Using VASP with PBEsol, the search determines the biaxial strain in the (0001) plane at which the maximum zone-centre phonon frequency without LO shift of AlBPN (P3m1) equals 852.50 cm⁻¹, within a tolerance of 0.70 cm⁻¹. No runs can be made between the listed settings, which are 0, +0.8, +1.6 and +2.4 %.

The initial run is made at +0.8 % and returns 846.58 cm⁻¹. This is too low, and a single run does not show which way the setting should move, so a second run follows at +1.6 %. It gives 841.67 cm⁻¹.

A linear estimate based on the last two runs gives about -0.16 %, and the run at the nearest available setting, 0 %, results in 852.63 cm⁻¹. With this, the target of 852.50 cm⁻¹ is met within the tolerance, and no further runs are needed.